We sought the share of Si replaced by Ga at which the lattice parameter c of CaSi (Cmcm) reaches 3.91 Å, within 0.01 Å, using PBEsol calculations in VASP. Runs are available at 0, 6.25, 12.5 and 25 % and at no other settings.

At 25 %, the calculated value is 3.95 Å. Since the first run was made at an extreme setting and the value obtained was too high, the remaining settings all lie on one side. Of these, 6.25 % is the next, and it gives 3.89 Å.

From the last two runs, a linear estimate puts the target at approximately 12.5 %. At 12.5 %, the closest available setting, the value is 3.91 Å. This meets the target within the tolerance, and the search is therefore complete.

The table below lists all the calculations described above in the order in which they were carried out.

| share replaced (%) | c (Å) |
|---|---|
| 25 | 3.95 |
| 6.25 | 3.89 |
| 12.5 | 3.91 |